**Search for the strain along [110] under uniaxial stress that sets the density of InTe (rock salt)**

For InTe (rock salt), the strain along [110] under uniaxial stress is sought at which the density equals 6.934 g/cm³ to within 0.004 g/cm³. Each run uses PBEsol in VASP. Calculations are available only at -2, -1, 0, +1 and +2 %.

We start at 0 %, which gives 6.885 g/cm³. The value so far is too low. Since stretching a crystal usually lowers its density, the next setting is −1 %, which gives 6.909 g/cm³. A straight line through the two latest runs meets the target at roughly −2.0 %. The next run is therefore at −2 %, the nearest available setting, giving 6.934 g/cm³. The result lies within the tolerance, so the search stops here.